Searching crystals of space group C2 for a target band gap

Here the question is which of 13 crystals of space group C2 gives a band gap of 2.56 eV. A deviation of 0.09 eV is allowed. The band gap is calculated candidate by candidate, using PBEsol in Quantum ESPRESSO.

The mean nearest-neighbour distance of every candidate is known from earlier calculations. Here they are.

```json
[
  {"candidate": "YAl2Ga2InN6", "mean nearest-neighbour distance (Å)": 1.9769},
  {"candidate": "Ti5NbC2N2", "mean nearest-neighbour distance (Å)": 2.0840},
  {"candidate": "YScAl2N4", "mean nearest-neighbour distance (Å)": 2.0880},
  {"candidate": "Hf2Si3Ge", "mean nearest-neighbour distance (Å)": 2.6391},
  {"candidate": "TaNbAl6", "mean nearest-neighbour distance (Å)": 2.7012},
  {"candidate": "Hf3Ti3Mo2N4", "mean nearest-neighbour distance (Å)": 2.0602},
  {"candidate": "Mg3ZnGe4O12", "mean nearest-neighbour distance (Å)": 1.8070},
  {"candidate": "Ge2SnO6", "mean nearest-neighbour distance (Å)": 1.7757},
  {"candidate": "GaInCu2W4O16", "mean nearest-neighbour distance (Å)": 1.8898},
  {"candidate": "AlAgAs2P2", "mean nearest-neighbour distance (Å)": 2.3698},
  {"candidate": "ZrTiSi2Ge2", "mean nearest-neighbour distance (Å)": 2.6275},
  {"candidate": "Ga3In2As2N3", "mean nearest-neighbour distance (Å)": 2.1019},
  {"candidate": "Bi4Te3Se3", "mean nearest-neighbour distance (Å)": 2.8577}
]
```

Earlier results cover crystals of space group C2. In them, the band gap is mostly smaller where the mean nearest-neighbour distance is larger. This helps decide which candidate to try. Hf3Ti3Mo2N4 is calculated first. The result is 0.00 eV. That is too low. So the next crystal should have a smaller mean nearest-neighbour distance. The choice is Ge2SnO6, with a mean nearest-neighbour distance of 1.7757 Å. It gives 2.60 eV. This crystal meets the target of 2.56 eV. The search is complete.